Calculations with PBE, performed in VASP, are used to locate the pressure at which SrMgSO (R3m) has a density of 3.861 g/cm³, within 0.030 g/cm³. Calculations are available only at the following settings: 0, 4, 8, 12 and 16 GPa.

An initial run is made at 0 GPa, and it gives 3.679 g/cm³. It is well established that pressure raises the density. As the current result was too low, the setting 8 GPa was the sensible next choice, and it returned 4.050 g/cm³. A straight line through the previous two results meets the target at approximately 3.9 GPa. Running at the nearest available setting, 4 GPa, gives 3.880 g/cm³. The value is acceptably close to 3.861 g/cm³, and no further runs are required.